The question is which shear strain between [100] and [001] brings the mean nearest-neighbour distance of Al4CuRu (P4/mmm) to 2.484 Å within 0.003 Å. I calculate this with PBEsol in VASP. Runs were possible only at 0, +2.25, +4.5 and +6.75 %, so the answer is limited to these settings.

At +6.75 %, the first result is 2.465 Å. The first run uses the setting at one end of the range and gives a value that is too low. Only settings on one side remain, so +2.25 % comes next. It gives 2.503 Å.

A linear estimate from the last two runs puts the target near +4.5 %, so I run at +4.5 %, the closest available setting. It gives 2.484 Å. It meets the target of 2.484 Å within the tolerance, so I made no further runs.

For reference, here are all of these runs in the order in which I carried them out.

<table>
<tr><th>strain (%)</th><th>mean nearest-neighbour distance (Å)</th></tr>
<tr><td>6.75</td><td>2.465</td></tr>
<tr><td>2.25</td><td>2.503</td></tr>
<tr><td>4.5</td><td>2.484</td></tr>
</table>